We ask which of 13 point defects in crystals that contain arsenic has a change in volume per atom of -0.392 %, within 0.070 %. We compute the change in volume per atom for one candidate at a time with PBEsol in the unnamed plane-wave code. Earlier calculations give the distance to the site's neighbours of each candidate, as listed below.

```
candidate     crystal structure                                                                defect  mean distance to neighbours (Å)
KNa2AsO4                  I-42m                                            Si-doped, cell of 32 atoms                             1.64
Al4Ga2As3P3                P3m1                                            Hg-doped, cell of 48 atoms                             2.51
AlGaIn2Sb3As                 Cm                                            Sn-doped, cell of 32 atoms                             2.78
Al4Ga4As5P3                  Pm                                            Ge-doped, cell of 32 atoms                             2.44
TiAs                  NiAs type  Fe-doped, −0.8% biaxial strain in the (0001) plane, cell of 36 atoms                             2.49
Al4As3P                    Amm2                                            Sn-doped, cell of 64 atoms                             2.59
In2AsN                     P3m1                                             S-doped, cell of 36 atoms                             2.68
Al3SbAsP                     Cm                                            Te-doped, cell of 36 atoms                             2.71
Al4Ga3As4N3                Imm2                                                                25% Si                             2.45
MgRh6As4                  P-6m2                                            Ni-doped, cell of 33 atoms                             2.40
ScIrAs                    P-62m                                                               16.7% S                             2.59
Al2Ga2As3P                P-4m2                                            Se-doped, cell of 32 atoms                             2.54
Ga3SbAs2                   P3m1                                                                 25% C                             2.21
```

Among point defects in crystals that contain arsenic, those with a larger distance to the site's neighbours mostly have a larger change in volume per atom, according to earlier results. The search uses this trend. Our first candidate, Si-doped KNa2AsO4, yields -0.540 %. The result is too low. We therefore pick a crystal with a larger distance to the site's neighbours: Ga3SbAs2 with 25% C, at 2.21 Å. It gives -8.776 %. Contrary to the trend, Ga3SbAs2 with 25% C takes us further from the target. This shows that the distance to the site's neighbours does not decide everything. We continue. Since the value is below the target, we try Sn-doped AlGaIn2Sb3As, with a larger distance to the site's neighbours of 2.78 Å. This gives 0.835 %. A straight line through the last two results puts the target at a distance to the site's neighbours of about 2.71 Å. Among the remaining candidates, Te-doped Al3SbAsP comes nearest, at 2.71 Å. It gives -0.386 %. This lies within the tolerance, so this crystal is the one looked for.